# The biaxial strain in the (001) plane needed for a given density of Ge2Sn4Te3Se3 (P2/m)

Here I looked for the biaxial strain in the (001) plane that gives Ge2Sn4Te3Se3 (P2/m) a density of 6.55 g/cm³, allowing a deviation of 0.01 g/cm³. All runs used LDA in CP2K 2026.2. Since the calculations can only be done at -1, -0.5, 0, +0.5 and +1 %, the question really comes down to which of these settings gets closest.

Starting at 0 %, the value is 6.52 g/cm³.

The current result is too low, and stretching a crystal usually lowers its density. Putting those two together, the next setting to try was -1 %. It gave 6.59 g/cm³.

A linear estimate from the last two runs suggests -0.43 %. I ran the nearest available setting, -0.5 %, and got 6.55 g/cm³.

That is within the tolerance, so the search stops here.